The question addressed here is which pressure gives YZn (CsCl type) a mean nearest-neighbour distance of 3.083 Å, to within 0.001 Å. Runs are carried out with r2SCAN in GPAW 26.7.0. The set of permitted settings is limited to 0, 0.5, 1 and 2 GPa, and any run must use one of these.

Starting at 0.5 GPa yields 3.076 Å.

It is known that pressure usually brings the atoms closer together. With the present value too low, the search therefore moves to 0 GPa, which returns 3.083 Å. The target is reached to within tolerance, and the search ends.